We are looking for a crystal among 15 crystals that contain lutetium whose Young's modulus is 48.59 GPa, to within 5.00 GPa. Each candidate is calculated with SevenNet-0 in SevenNet 0.13.0, one after the other. We start from the formation energy of each candidate, which earlier calculations provide:

| candidate | formation energy (eV/atom) |
|---|---|
| LuY2Bi3O9 (P31m) | −2.356 |
| LuScPCl (R3m) | −1.547 |
| LuScTaNbO8 (P2) | −3.193 |
| LuScTe2 (R-3m) | −1.169 |
| LaLuRh6B4 (P6/mmm) | −0.713 |
| LaLuY2O6 (P3m1) | −3.507 |
| LaLuSc2O6 (P-3m1) | −3.548 |
| BaLuAl4Ge4 (P2/m) | −0.364 |
| LuYAl2O6 (P-3m1) | −3.311 |
| LiLuRhSb (F-43m) | −0.793 |
| LuScAl2Se6 (P2_1/c) | −1.174 |
| La2LuScO6 (Pm) | −3.494 |
| LuTaO4 (Pc) | −3.305 |
| LaLu5Al2O12 (Cm) | −3.505 |
| NaLi2Lu3Rh3Sb3 (Imm2) | −0.671 |

Earlier results for crystals that contain lutetium show that those with a higher formation energy mostly have a lower Young's modulus. We use this to guide the choice of candidates. Our first calculation was for LaLuY2O6. Its Young's modulus is 76.59 GPa. The target lies lower, so we went to a crystal with a higher formation energy: LuScTaNbO8, at −3.193 eV/atom, which gives 149.01 GPa. The result for LuScTaNbO8 moved away from the target, against the rule of thumb, so the formation energy is not all that counts. Since the value is too high, we picked LiLuRhSb, which has a higher formation energy of −0.793 eV/atom. The result is 59.02 GPa. Drawing a straight line through the last two results, we expect the target at a formation energy of roughly −0.515 eV/atom. BaLuAl4Ge4, with −0.364 eV/atom, is the nearest remaining candidate and gives 39.68 GPa. A straight line through the last two results puts the target at a formation energy of about −0.562 eV/atom. Of the remaining candidates, NaLi2Lu3Rh3Sb3 (−0.671 eV/atom) comes nearest, and it gives 51.37 GPa. This crystal meets the target within the tolerance, so no further candidates were needed after five runs.